Calculations with GFN1-xTB in tblite are used to find the pressure at which the lattice parameter a of WSeS (R3m) comes to 3.2268 Å, allowing a deviation of 0.0020 Å. The available settings are restricted to 0, 1, 2 and 3 GPa, and no intermediate values can be computed.

A first calculation at 0 GPa yields 3.2383 Å. At this stage the result is too high. It is known that pressure usually shortens the lattice parameters, and the search therefore moves to 2 GPa, where the value is 3.2152 Å. A linear estimate from the last two results places the target near 1.0 GPa. The run is therefore made at 1 GPa, the closest setting available, and yields 3.2265 Å. It agrees with the target of 3.2268 Å within the tolerance, which concludes the search.